For Si3N4 (P6_3/m), the share of Si replaced by Sn is sought that gives a density of 5.87 g/cm³ to within 0.01 g/cm³. Each setting is evaluated with PBEsol+D3(BJ) in SIESTA. Runs can be carried out at 0, 16.7, 50, 83.3 and 100 %, and at no other settings.

The first run, at 83.3 %, gives 5.84 g/cm³. With the result below the target and no direction yet known, a second run at 50 % is needed. It gives 5.02 g/cm³. Reversing direction after the wrong step, the next run is made at 100 % and yields 5.87 g/cm³. With this value inside the tolerance, no further runs are needed.